## Finding the strain along [100] under uniaxial stress that gives HfTiB2 (Pmc2_1) the wanted density

For HfTiB2 (Pmc2_1), I'm looking for the strain along [100] under uniaxial stress that gives a density of 8.73 g/cm³ ± 0.01 g/cm³, using PBEsol in CP2K. For this check, the available settings are -2, -1, 0, +1 and +2 %, so the answer has to come from one of those.

First run at 0 %: 8.86 g/cm³. The value so far is too high. Since stretching a crystal usually lowers its density, the next run goes to +2 %, which gives 8.74 g/cm³. This one is inside the tolerance, and the search ends with two runs.